**Screening crystals that contain cobalt for a given net spin moment per atom**

Which of 11 crystals that contain cobalt has a net spin moment per atom of 0.5 μB, within 0.1 μB? The net spin moment per atom is calculated for one candidate at a time, with PBE in Quantum ESPRESSO 7.5. The geometries come from an earlier relaxation with PBEsol.

For each candidate, the density of states near the Fermi level was calculated earlier. These values appear below.

| candidate | structure | DOS within 0.2 eV of the Fermi level (states/eV per atom) |
|---|---|---|
| FeCo2Ni4Cu | Pmm2 | 0.91 |
| CoCu2 | I4/mmm | 0.80 |
| Co3Cu | I4/mmm | 1.22 |
| CoPt | P4/mmm | 1.08 |
| MnCoNi5Pt | Pmmm | 1.24 |
| FeCo2Ni4Au | Pmm2 | 1.00 |
| Co2PtRh | R-3m | 1.18 |
| Co5Si3Ge2 | P4/mmm | 0.61 |
| CoCuPt | P3m1 | 0.90 |
| CoRh | CsCl type | 1.42 |
| CoNiPt | Imm2 | 0.92 |

Among crystals that contain cobalt, a higher density of states near the Fermi level mostly goes with a larger net spin moment per atom, according to earlier results. The search made use of this.

FeCo2Ni4Au is calculated first. Its net spin moment per atom comes out as 1.1 μB. The value is too high. The search moves to a lower density of states near the Fermi level. Co5Si3Ge2, with 0.61 states/eV per atom, gives 0.3 μB. The last two results define a straight line. It reaches the target near a density of states near the Fermi level of 0.71 states/eV per atom. CoCu2, with 0.80 states/eV per atom, is closest. It yields 0.5 μB. This crystal is therefore the one sought.